Films that contain iron screened by net spin moment per atom

We search 12 films that contain iron for a crystal whose net spin moment per atom is 1.7 μB to within 0.1 μB. Each candidate is calculated separately with LDA, using CP2K. Before these calculations, all structures were relaxed with a different method, PBEsol.

The density of states near the Fermi level of each candidate is known from earlier calculations and is listed in the table below.

\begin{tabular}{lrrr}
\hline
candidate & crystal structure & film & DOS within 0.2 eV of the Fermi level (states/eV per atom) \\
\hline
NaFe2Sb2(100) & I4/mmm & 3.5 Å & 0.556 \\
AlFe3(111) & Cu3Au type & 10.4 Å & 0.838 \\
Fe4B3(001) & C2/c & 11.1 Å & 0.639 \\
FeCo(010) & Cmmm & 8.0 Å & 0.907 \\
FeB4(010) & Pnnm & 5.3 Å & 0.426 \\
GaFe3(110) & Fm-3m & 4.0 Å & 1.019 \\
AlFe2B2(100) & Cmmm & 5.8 Å & 0.824 \\
Fe5Ge3Sn2(10-10) & – & 7 Å, Sn at the surface & 0.829 \\
Fe3Ge(111) & Cu3Au type & 8.3 Å & 0.716 \\
Fe3Co(010) & Immm & 4.0 Å & 0.967 \\
MgFe2O3(001) & I4/mmm & 6.4 Å & 0.823 \\
FeNiB(110) & Fmmm & 5.3 Å & 0.719 \\
\hline
\end{tabular}

The choice is guided by earlier results for films that contain iron, in which a higher density of states near the Fermi level mostly goes with a larger net spin moment per atom.

1. First, AlFe2B2(100) is calculated, with a result of 0.6 μB.
2. The result lies below the target, so we pick GaFe3(110), whose density of states near the Fermi level of 1.019 states/eV per atom is higher. Its result is 1.9 μB.
3. A linear estimate from the last two results places the target near a density of states near the Fermi level of 0.989 states/eV per atom. The nearest remaining candidate is Fe3Co(010) (0.967 states/eV per atom), which yields 2.5 μB.
4. The result for Fe3Co(010) moved away from the target, against the rule of thumb, so the density of states near the Fermi level is not the only factor. We continue the search. Since the result is above the target, the next candidate should have a lower density of states near the Fermi level. We choose Fe5Ge3Sn2(10-10) (0.829 states/eV per atom), which gives 0.9 μB.
5. We next take FeCo(010), whose density of states near the Fermi level of 0.907 states/eV per atom is closest to the linear estimate of 0.898 states/eV per atom from the last two results. It gives 2.2 μB.
6. From a straight line through the two most recent results, the target corresponds to a density of states near the Fermi level of about 0.877 states/eV per atom. The closest remaining crystal is AlFe3(111) (0.838 states/eV per atom), with a result of 1.8 μB.

With this result inside the tolerance, the search stops here, after six runs.